## Selection from films with (110) faces by electron affinity

Calculations with HSE06@PBE in GPAW 26.7.0 are performed on one candidate at a time to find which of 9 films with (110) faces has an electron affinity of 0.88 eV, within 0.10 eV. The calculations were carried out on structures that had already been relaxed with PBEsol.

Earlier calculations provide the band gap for each candidate, as summarized below.

| candidate | crystal structure | film | band gap (eV) |
|---|---|---|---|
| GaAlN2(110) | P4/mmm | 12.4 Å | 2.0 |
| InAlN2(110) | I-42d | 10.0 Å | 2.1 |
| InP(110) | zinc blende | 22.9 Å | 1.6 |
| Ba3Sr2S5(110) | – | 11 Å, Sr at the surface | 2.7 |
| MgZnO2(110) | P4/mmm | 10.6 Å | 3.0 |
| NaSi2N3(110) | Cmc2_1 | 14.3 Å | 4.3 |
| HfSiO4(110) | F-43m | 11.6 Å | 2.6 |
| CdTe(110) | zinc blende | 11.4 Å | 2.0 |
| C(110) | diamond | 3.8 Å, H-capped | 3.6 |

Earlier results indicate that, within films with (110) faces, the electron affinity mostly falls as the band gap rises: those with a larger band gap have a smaller electron affinity. The search was directed on this basis. The first crystal examined is GaAlN2(110), and its electron affinity is 3.07 eV. To lower the result, a crystal with a larger band gap is selected: C(110) (3.6 eV). Its calculation yields 0.91 eV. This crystal meets the target within the tolerance and is thus the one being looked for.